Using PBE in VASP 6.6.1, we calculate the ionisation energy of 13 films with (010) faces one by one until one reaches 7.0 eV, within 0.1 eV. The following table collects the band gap of the candidates from earlier calculations.

| candidate | crystal structure | film | band gap (eV) |
|---|---|---|---|
| Ga3AlAs4(010) | Cm | 8.2 Å | 1.1 |
| Zr2SnO6(010) | – | 8 Å, Sn at the surface | 1.7 |
| Cu2GeS3(010) | Cc | 17.0 Å | 0.3 |
| Sc4InN5(010) | Immm | 6.8 Å | 0.7 |
| YScIn2N4(010) | C2/m | 6.7 Å | 0.3 |
| TiZnO3(010) | Pna2_1 | 10.2 Å | 2.6 |
| Ca2BrF3(010) | – | 8 Å, Br at the surface | 2.4 |
| HfSn3O8(010) | Cmmm | 6.9 Å | 1.7 |
| In3AsP2(010) | Imm2 | 19.2 Å | 0.6 |
| Al2Ga2AsN3(010) | Cm | 5.1 Å | 1.1 |
| MgWO4(010) | P2/c | 17.3 Å | 3.4 |
| AlGaIn3Sb3N2(010) | Cm | 6.0 Å | 0.2 |
| Ge2BiSbTe5(010) | Cm | 12.3 Å | 0.7 |

Within films with (010) faces, the ionisation energy has mostly been higher where the band gap is larger, according to earlier results. This rule, limited to films with (010) faces, steers the choice of candidates. We begin with Ga3AlAs4(010). Its ionisation energy comes out as 5.1 eV. That is too low, so the next candidate has a larger band gap: TiZnO3(010), with 2.6 eV. It gives 6.7 eV. Since the result lies below the target, we turn to a crystal with a larger band gap. This is MgWO4(010), at 3.4 eV, and it gives 7.0 eV. That is within the tolerance of the target, and this crystal is the one we wanted.